Here 9 crystals of the Cu3Au type that contain silver are screened for a transverse speed of sound of 2.5 km/s, with a tolerance of 0.1 km/s, by calculating one candidate after the other with EAM in LAMMPS. The mean atomic mass, known beforehand for all candidates, is given in the table below.

| candidate | mean atomic mass (u) |
|---|---|
| Co3Ag | 71.17 |
| MgAg3 | 86.98 |
| Cu3Ag | 74.63 |
| Ag3Pb | 132.70 |
| AlAg3 | 87.65 |
| FeAg3 | 94.86 |
| Ag3Pt | 129.67 |
| CoAg3 | 95.64 |
| Ag3Pd | 107.51 |

In earlier results for crystals of the Cu3Au type that contain silver, those with a higher mean atomic mass have mostly had a lower transverse speed of sound, and this guides the choice here.

Starting with Ag3Pt, the calculation gives 1.8 km/s. As the result lies below the target, the search continues with MgAg3, where the mean atomic mass is lower at 86.98 u, and obtains 1.6 km/s. The result for MgAg3 moved away from the target, against the rule of thumb, so the mean atomic mass is evidently not all that matters. The search continues regardless. Being too low, this calls for a candidate with a mean atomic mass that is lower. Co3Ag, at 71.17 u, gives 2.4 km/s. That matches the target of 2.5 km/s, and the search ends after three runs.